## TiCu (P4/nmm): Fermi velocity against pressure

At what pressure does the Fermi velocity of TiCu (P4/nmm) equal 3.728 ×10⁵ m/s to within 0.010 ×10⁵ m/s? This is determined by PBE calculations in Elk. Calculations are available only at the following settings: 0, 2, 4, 6 and 8 GPa.

At 6 GPa the calculation yields 3.830 ×10⁵ m/s. The value is above the target. To find which way the setting must move, a second run is made at 8 GPa, which gives 3.877 ×10⁵ m/s. A straight line through the last two runs reaches the target at about 1.7 GPa. The nearest available setting is 2 GPa, which gives 3.731 ×10⁵ m/s. The result lies within the tolerance, so the search ends here.